Finding the share of Ta replaced by Ti that gives TaC (rock salt) a chosen volume per atom

For TaC (rock salt), the task is to find the share of Ta replaced by Ti at which the volume per atom equals 10.8 Å³ to within 0.1 Å³. The runs below are MACE-MPA-0 calculations done in MACE 0.3.16. The runs can only be made at the following settings: 0, 33.3, 66.7 and 100 %.

At 100 %, the first run gives a value of 10.2 Å³. The first run was made at an extreme setting, and the result was below the target. This leaves settings on one side only. We therefore try 66.7 % next and obtain 10.5 Å³. From the last two runs, a linear estimate gives about 33 %. The run at 33.3 %, the nearest setting available, yields 10.8 Å³. That is close enough to 10.8 Å³, and no further runs are needed.